For Sc2AlN3 (Immm), the mean nearest-neighbour distance is to be brought to 2.139 Å, within 0.001 Å, by varying the biaxial strain in the (001) plane. Calculations with MS2 in VASP supply the values. Runs can be performed at -0.5, 0, +0.5 and +1 % and at no other settings.

At 0 %, the starting point, the result is 2.131 Å. So far the result is too low. It is known that stretching a crystal usually moves its atoms apart. The search therefore moves to +0.5 %, which gives 2.135 Å.

The last two runs, joined by a straight line, meet the target near +1.00 %. Of the available settings, +1 % is closest. It gives 2.139 Å. The target was 2.139 Å. This result is within the tolerance, so no further run is needed.